## Tuning the volume per atom of SnO2 (Pbcn) through the share of Sn replaced by Si

The aim of this part of the work was to locate the share of Sn replaced by Si for which the volume per atom of SnO2 (Pbcn) equals 7.850 Å³ within a tolerance of 0.200 Å³. The calculations were carried out with PBEsol in VASP. Since runs are possible only at 0, 25, 50, 75 and 100 %, the answer is restricted to these values.

Starting at 75 %, we obtain 8.717 Å³. With the value above the target and only one run available, we probed the dependence with a calculation at 50 %, which gives 9.803 Å³.

Drawing a straight line through the last two points suggests that the target is reached at roughly 95 %. At the nearest available setting, 100 %, the calculation yields 7.724 Å³. The result is thus within the tolerance, and the search concluded after three runs in total.